To see at which pressure KLaZr2O6 (Pmm2) attains a lattice parameter b of 8.2206 Å, within 0.0050 Å, we run a sequence of calculations with PBEsol in VASP. We should keep in mind that runs can only be made at the following settings: 0, 2, 4, 6 and 8 GPa.

The first run, at 0 GPa, gives 8.2988 Å.

The value so far is too high. Since pressure usually shortens the lattice parameters, the next setting should lie on the side this indicates, and so we take 2 GPa, which gives 8.2720 Å.

If we draw a straight line through the last two points, it meets the target near 5.8 GPa. We take 6 GPa, the closest setting we have, and obtain 8.2239 Å.

The result is close enough to the target of 8.2206 Å, and no further runs are needed.